Finding the biaxial strain in the (100) plane that gives B3As2P (Imm2) a set band gap

We calculate the band gap of B3As2P (Imm2) with PBEsol in VASP at several values of the biaxial strain in the (100) plane until it equals 0.94 eV within 0.01 eV. The available settings are 0, +0.8, +1.6 and +2.4 %, and no others.

First, at 0 %, the result is 1.01 eV.

With the extreme setting the value is too high, which leaves settings on one side only. +0.8 % comes next and gives 0.94 eV. This matches 0.94 eV within the tolerance. The search ends after two runs.